Crystals of four elements: screening by minimum direct gap

The aim is to find which of 10 crystals of four elements has a minimum direct gap of 2.19 eV, within 0.07 eV. The minimum direct gap is calculated for one candidate at a time with PW91 in VASP. The candidates and their volumes per atom, taken from earlier calculations, are as follows.

| candidate | structure | volume per atom (Å³) |
|---|---|---|
| Li2TaNbO6 | R3 | 10.95 |
| ZrPbSeO2 | P4/mmm | 19.29 |
| Ba2TiSiO6 | Fm-3m | 11.96 |
| MgCdTeS | P3m1 | 29.79 |
| Ga2InAsP2 | P3m1 | 23.65 |
| SrY2TiO6 | R32 | 15.14 |
| TaTlPb2O6 | Fm-3m | 14.84 |
| Ba3ZrPb2O9 | P-3m1 | 16.05 |
| Ba2TiSnO6 | P4/mmm | 13.88 |
| TaPb2BiO6 | Fm-3m | 15.84 |

The choice was guided by a trend found in earlier results for crystals of four elements: where the volume per atom is larger, the minimum direct gap is mostly smaller.

The first calculation, for TaPb2BiO6, yields a minimum direct gap of 0.98 eV.

Since the result is too low, Li2TaNbO6 is chosen next for its smaller volume per atom of 10.95 Å³. Its calculated value is 3.40 eV.

A linear estimate from the last two results places the target near a volume per atom of 13.39 Å³. The closest remaining candidate is Ba2TiSnO6 (13.88 Å³), which gives 1.96 eV.

The result lies below the target, so Ba2TiSiO6, whose volume per atom is smaller at 11.96 Å³, is calculated next. It yields 2.23 eV.

As the result lies within the tolerance, the search ended with this crystal.